Using PET-OMat-S in UPET 0.3.1, we vary the thickness of a film with (100) faces for YB4 (P4/mbm) until its mean nearest-neighbour distance comes to 1.8877 Å, within 0.0020 Å. Runs are possible only at the following settings: 3.5, 7, 10.5 and 14 Å.

The first run, at 10.5 Å, gives 1.8822 Å. We are below the target and cannot yet tell which way to move, so we run at 3.5 Å. The result is 1.8239 Å. Wrong direction, so we switch to the other side and run at 14 Å, obtaining 1.8866 Å. That is close enough to the target of 1.8877 Å, and the search stops.